The question addressed here is which share of N replaced by P brings the mean nearest-neighbour distance of ZnCN2 (I-42d) to 1.75 Å, to within 0.04 Å, and it is answered by a series of HSE06 calculations with VASP 6.6.1. Only the settings 0, 12.5, 50, 75 and 100 % are admissible in the runs, which means that the search proceeds over these values alone.

Starting at 50 %, we obtain 1.53 Å. The first value is below the target, and to learn which direction to take, we perform a second run at 75 %, where the result is 1.64 Å.

The change moved the value toward the target without reaching it. The next run is therefore made further on, at 100 %, and yields 1.82 Å. No available setting meets the tolerance. The target of 1.75 Å lies between the results for the neighbouring settings 75 % and 100 %, but neither comes close enough. The closer of the two is 100 %, with 1.82 Å, and a straight line between the two results reaches the target at about 90 %.